**The volume per atom of AlRh (CsCl type) as a function of the pressure**

To determine the pressure at which AlRh (CsCl type) attains a volume per atom of 12.838 Å³, within 0.020 Å³, a series of PBEsol calculations was carried out in Quantum ESPRESSO. Calculations are available only at 0, 2.5, 5 and 7.5 GPa, so the search is confined to these settings.

The first calculation, at 0 GPa, gives 13.130 Å³. Because pressure lowers the volume per atom, a result that is too high points to the side of the range where 5 GPa lies, and the run at that setting gave 12.841 Å³. This lies within the tolerance, and the search ended there.